**Search for a target density of states near the Fermi level among crystals that contain tungsten**

Using BLYP in SIESTA, the density of states near the Fermi level is calculated for candidates from a set of 15 crystals that contain tungsten, one after another, until one reaches 0.53 states/eV per atom within 0.03 states/eV per atom. Structural relaxation was done separately, with PBE, before the properties were calculated. Each candidate's mean atomic mass is known beforehand and appears in the following table.

```
candidate          mean atomic mass (u)
WMoSi2Ge2 (C2/m)                     80
NbW (Cmmm)                          138
Fe5W3 (Im-3m)                       104
PtWGe (P-62m)                       151
NbWCN (P3m1)                         76
W3Mo5 (Im-3m)                       129
Al4W (I4/m)                          58
CoWGe (P-62m)                       105
WMo3N4 (P2/m)                        66
TaWSi4 (C2/m)                        80
Ta2W2Mo (I4mm)                      165
WMo4 (C2/m)                         114
Zr3Ru2WSi3 (Amm2)                    83
IrWO4 (Cmmm)                         73
VWO4 (Cmmm)                          50
```

In earlier results for crystals that contain tungsten, those with a higher mean atomic mass mostly had a higher density of states near the Fermi level. The search relies on this trend when choosing candidates. The first calculation is made for W3Mo5 and yields 0.57 states/eV per atom. Since the result is above the target, a crystal with a lower mean atomic mass is chosen next. This is WMo4, whose mean atomic mass is 114 u, and its result is 0.65 states/eV per atom. The value for WMo4 runs against the expected trend and lies further from the target. Other factors besides the mean atomic mass play a part, and the search continues. Because the last result is too high, the search moves to a crystal with a lower mean atomic mass, namely Fe5W3 (104 u). The result is 1.02 states/eV per atom. Contrary to the rule of thumb, Fe5W3 gives a value further from the target. This shows that the mean atomic mass does not decide the outcome alone, and the search goes on. Since the result is above the target, a crystal with a lower mean atomic mass is chosen next. This is VWO4, whose mean atomic mass is 50 u, and its result is 0.44 states/eV per atom. A linear estimate from the last two results suggests a mean atomic mass of roughly 58 u. The closest remaining candidate is Al4W (58 u), which yields 0.53 states/eV per atom. Since this result is within the tolerance of the target value, the search among the candidates is complete.